Which of these 11 crystals of space group P2/c reaches a formation energy of −0.429 eV/atom, within 0.090 eV/atom? We find out by running PBEsol in VASP 6.6.1 on one candidate after another.

For reference, these are the mean nearest-neighbour distances of the candidates from earlier calculations.

| candidate | mean nearest-neighbour distance (Å) |
|---|---|
| TiNiSi4 | 2.4128 |
| TaNbAs4 | 2.5954 |
| TaNbBi2O8 | 1.9355 |
| TaBi2SbO8 | 1.9567 |
| Hf2N2O | 2.0755 |
| Co4PdPt2Ir | 2.5903 |
| LaTaO4 | 2.0061 |
| Ca2Mg4Se3S3 | 2.6562 |
| Sn4TeSeS2 | 2.8892 |
| BiSb | 2.9656 |
| YScAlN3 | 2.1702 |

Earlier results give a guide for crystals of space group P2/c: when the mean nearest-neighbour distance is larger, the formation energy is mostly higher as well. The first candidate is TaNbAs4, and its formation energy comes out as −0.558 eV/atom. Since the result is below the target, we pick Ca2Mg4Se3S3, with a larger mean nearest-neighbour distance of 2.6562 Å. Result: −1.598 eV/atom. The result for Ca2Mg4Se3S3 moved away from the target, against the rule of thumb, so the mean nearest-neighbour distance is not all that counts. We carry on with the search. Since the result is below the target, we pick BiSb, with a larger mean nearest-neighbour distance of 2.9656 Å. Result: 0.012 eV/atom. A linear estimate from the last two results points to a mean nearest-neighbour distance of roughly 2.8809 Å. The closest remaining candidate is Sn4TeSeS2, at 2.8892 Å, which gives −0.398 eV/atom. That matches −0.429 eV/atom within the tolerance, so this crystal is our answer.